The question was which of 15 crystals that contain bismuth had an effective electron mass of 0.20 mₑ, within 0.02 mₑ. I calculated the effective electron mass for one candidate at a time with rev-vdW-DF2 in Quantum ESPRESSO.

The table below lists the band gap of each candidate, taken from earlier calculations.

```
candidate       structure  band gap (eV)
BiSI                 Pnma          1.655
AgBiP2Se6             R-3          1.109
Bi3Sb3Te3Se4S2         P1          0.485
SnBi4Te7            P-3m1          0.315
Ge2Bi2Se5           P-3m1          0.322
CuBiO2               Pma2          0.971
Ba2Bi2Se5           P-3m1          0.469
Ge2Bi3SbTe8            Pm          0.454
AuBiNF               P3m1          0.597
BiIO               P4/nmm          1.444
Bi6Te3Se4S2           P-1          0.699
Zn3Bi2S2Cl8          C2/m          2.616
Bi6Te3Se2S4            Cm          0.865
BiSbTeSeS              Cm          0.396
Sr2Bi2Se5           P-3m1          0.601
```

Among crystals that contain bismuth, earlier results showed band gap and effective electron mass mostly rising together: a larger band gap usually meant a larger effective electron mass. This guided the choice.

First I calculated SnBi4Te7. Its effective electron mass was 0.11 mₑ. Too low, so I moved to a larger band gap and tried Sr2Bi2Se5, whose band gap is 0.601 eV. The result was 0.19 mₑ. Since that was close enough to 0.20 mₑ, this crystal was the one sought.